# The lattice parameter c of Cd5TeSe2S2 (I-4m2) as a function of pressure

Calculations with Stillinger-Weber in LAMMPS were used to determine the pressure for which Cd5TeSe2S2 (I-4m2) reaches a lattice parameter c of 30.5354 Å, within 0.0200 Å. The available runs are restricted to 0, 0.5, 1 and 2 GPa, and intermediate settings were not computed.

Starting at 0.5 GPa, we obtain 30.4400 Å. It is known that pressure usually shortens the lattice parameters. As the value so far is too low, the search turned to 0 GPa, where the result was 30.5253 Å. This lies within the tolerance around the target of 30.5354 Å, so the search ends after two runs.